## Adjusting the pressure to obtain a chosen band gap for KNa2CuO2 (I4mm)

In this section I look for the pressure that brings the band gap of KNa2CuO2 (I4mm) to 1.94 eV, within 0.02 eV, with calculations done in FLEUR MaX-R8.1 at the LDA level. The geometries were not relaxed as part of these calculations, but had been relaxed beforehand with r2SCAN. Only the settings 0, 4, 8 and 12 GPa were available for the runs.

A first run was made at 4 GPa and gave 1.74 eV. As the value so far is too low and one run gives no direction, a second calculation at 8 GPa was carried out, with the result 1.90 eV. Because the last step was in the right direction but too small, 12 GPa was tried next, further along, and it gives 1.94 eV. This value is sufficiently close to the target, and so no further runs were needed.

Every run described in this section appears in the table below, ordered from first to last.

\begin{tabular}{lr}
\hline
pressure (GPa) & band gap (eV) \\
\hline
4 & 1.74 \\
8 & 1.90 \\
12 & 1.94 \\
\hline
\end{tabular}